The aim is to find, among 12 crystals that contain tellurium, a crystal whose band gap is 0.76 eV to within 0.07 eV. Candidates were calculated one after another using SCAN in GPAW 26.7.0. The geometries were taken from an earlier relaxation performed with PBE.

The known mean atomic masses of the candidates are as follows.

```
candidate    structure  mean atomic mass (u)
LiInTe2          I-42d                 94.24
Sc3CuTe2S3       P-62m                 61.09
CdHgTeSe          P3m1                129.89
Cd3PbTe2Se2         Pm                119.70
ZnCd3Te2Se2       Cmm2                101.97
Zn4TeSeS2           Pm                 66.53
MgCd3Te2Se2       P3m1                 96.83
BeTe          wurtzite                 68.31
AlAgTe2          I-42d                 97.51
SnPbTeS           Pmm2                121.39
BeCdTeSe          P3m1                 82.00
YTe            WC type                108.25
```

Within crystals that contain tellurium, the mean atomic mass and the band gap have mostly moved in opposite directions in earlier results, those with a higher mean atomic mass having a smaller band gap. The next candidate is chosen accordingly.

1. For YTe, the first candidate, the calculated band gap is 0.00 eV.
2. The next candidate is BeCdTeSe, selected for its lower mean atomic mass of 82.00 u, since the previous value was too low. Its result is 1.57 eV.
3. The last two results define a straight line. It reaches the target at a mean atomic mass of about 95.54 u. Among those left, MgCd3Te2Se2 is closest, at 96.83 u, and gives 0.77 eV.

This crystal meets the target within the tolerance and is the one sought.